The task: find, among 13 crystals of four elements, one with a band gap of 3.869 eV, to within 0.200 eV. Each candidate is calculated separately with r2SCAN+D4 in VASP 6.6.1. The structures used here come from an earlier relaxation with PBEsol. The table below gives the mean atomic mass of all candidates. These values are known beforehand.

| candidate | structure | mean atomic mass (u) |
|---|---|---|
| In4SbAsN2 | Pmm2 | 85.50 |
| La2CuAuSe4 | Pma2 | 106.78 |
| AlGaIn2Se6 | P-6m2 | 80.02 |
| MgZnCd2O4 | Amm2 | 47.31 |
| AlGa2InSe6 | R3 | 75.51 |
| Rb2AlGaO4 | F-43m | 41.45 |
| Mg4Te2SeS | Cm | 57.93 |
| Cu4SiCS6 | C2 | 40.55 |
| Na6LiAuS4 | C2/m | 39.17 |
| CsAlSiO4 | Pna2_1 | 36.00 |
| CaZnCd2O4 | Amm2 | 49.28 |
| In3SbAsP | P3m1 | 95.35 |
| Mg4Te2SeS | P1 | 57.93 |

Earlier results for crystals of four elements give a useful rule. A higher mean atomic mass mostly comes with a smaller band gap. So the mean atomic mass guides the choice.

The search begins with In3SbAsP, which gives 0.000 eV.

Since the result is too low, we choose a crystal with a lower mean atomic mass. This is Rb2AlGaO4, at 41.45 u. Its result is 3.822 eV.

That matches the target. The search stops here.